We look for a band gap of 1.26 eV, within 0.20 eV, among 9 crystals that contain germanium. Each candidate gets its own G0W0@PBE calculation in VASP 6.6.1. Before these calculations, the structures had been relaxed with PBE. The mean atomic mass is known for every candidate. It is given below:

```json
[
  {"candidate": "Si3GeO8", "structure": "Cmmm", "mean atomic mass (u)": 23.7},
  {"candidate": "TiGe", "structure": "zinc blende", "mean atomic mass (u)": 60.2},
  {"candidate": "Si3GeC2S2O2", "structure": "P1", "mean atomic mass (u)": 27.7},
  {"candidate": "Zr3GeO8", "structure": "Immm", "mean atomic mass (u)": 39.5},
  {"candidate": "Si5GeC6", "structure": "P31m", "mean atomic mass (u)": 23.8},
  {"candidate": "MgGeSeS", "structure": "R3m", "mean atomic mass (u)": 52.0},
  {"candidate": "ZrHfGeO6", "structure": "P3m1", "mean atomic mass (u)": 48.7},
  {"candidate": "MgGeO3", "structure": "R-3", "mean atomic mass (u)": 29.0},
  {"candidate": "TiGeO3", "structure": "Amm2", "mean atomic mass (u)": 33.7}
]
```

The choice is guided by earlier results. For crystals that contain germanium, a higher mean atomic mass mostly means a smaller band gap. The search begins with TiGeO3. The result is 3.72 eV. The result is above the target, so we pick a crystal with a higher mean atomic mass. This is ZrHfGeO6, with 48.7 u. It yields 3.13 eV. This is too high. The next candidate should have a higher mean atomic mass. TiGe, at 60.2 u, gives 0.49 eV. This is too low. The next candidate should have a lower mean atomic mass. MgGeSeS, at 52.0 u, gives 1.38 eV. Its result meets the target of 1.26 eV. This crystal is the answer.